## Selecting from crystals of three elements on the basis of minimum direct gap

Among 8 crystals of three elements, we seek one with a minimum direct gap of 2.48 eV to within 0.10 eV, calculating the minimum direct gap with PBE+rVV10L in VASP for one candidate at a time.

For each candidate, the mean atomic mass is available in advance and is shown below.

| candidate | mean atomic mass (u) |
|---|---|
| ScAlN2 (P3m1) | 25.0 |
| AlBN2 (P3m1) | 16.5 |
| LiBiO3 (R-3c) | 52.8 |
| GaAlAs2 (R3m) | 61.6 |
| MoTeS (R3m) | 85.2 |
| Sc2InN3 (P-3m1) | 41.1 |
| GaAlP2 (R3m) | 39.7 |
| BaSnO3 (Imma) | 60.8 |

Previous results for crystals of three elements reveal an inverse correlation: those with a higher mean atomic mass mostly exhibit a smaller minimum direct gap. This informs the order of evaluation.

The initial calculation, for GaAlAs2, returns a minimum direct gap of 0.71 eV.

The result is below the target, so GaAlP2, with a lower mean atomic mass of 39.7 u, is calculated next and gives 1.76 eV.

A linear estimate based on the two latest results gives a mean atomic mass of about 24.7 u. The closest remaining crystal, ScAlN2 (25.0 u), yields 3.16 eV.

On the basis of the results obtained and the rule guiding the search, the sought crystal is expected to have a mean atomic mass between 25.0 u and 39.7 u. None of the remaining untested candidates falls within this interval, and the search therefore ends without a match after three runs. The closest result was obtained for ScAlN2, at 3.16 eV.